Which of the crystals of space group R-3m has the wanted density?

The task is to find, among 8 crystals of space group R-3m, a crystal whose density is 7.38 g/cm³, to within 0.20 g/cm³. Each candidate is calculated in turn with WC in SIESTA.

For each candidate we already know the mean atomic mass, as the following table shows.

```
candidate   mean atomic mass (u)
Ta2Al3Co                      84
AgAu                         152
InCu                          89
Mg3ZnO4                       25
Zr2TiNb2N5                    49
Sc4In3N7                      44
TaVC2                         64
LaOF                          58
```

Earlier results for crystals of space group R-3m show that those with a higher mean atomic mass mostly have a higher density, and this guides the choice of candidates.

First we calculate Ta2Al3Co and obtain 9.58 g/cm³. Too high. TaVC2, with a lower mean atomic mass of 64 u, comes next. It yields 10.65 g/cm³. The result for TaVC2 moved away from the target, against the rule of thumb. So the mean atomic mass is not all that counts. The search continues. Since the value is too high, a crystal with a lower mean atomic mass is chosen next. This is Sc4In3N7, with 44 u, and it gives 6.20 g/cm³. Joining the last two results with a straight line points to a mean atomic mass near 49 u. The closest remaining candidate is Zr2TiNb2N5, at 49 u, which yields 7.42 g/cm³. With this result the search ends: this crystal is the one that was looked for.